Finding the biaxial strain in the (001) plane that gives Cs2PtCl6 (Fm-3m) a wanted band gap

We want the band gap of Cs2PtCl6 (Fm-3m) to be 3.603 eV, within 0.002 eV, and vary the biaxial strain in the (001) plane to get there. The calculations use GLLB-SC in GPAW. Structural relaxation was done first, with PBEsol, and the calculations here were run on the resulting structures. Possible runs are restricted to the settings -1.5, 0, +0.75 and +1.5 %.

At 0 % the result is 3.590 eV. The value is below the target. With a single point the direction is not yet known, so we try +1.5 % next and get 3.603 eV. That is close enough to the target 3.603 eV, and the search ends after two runs.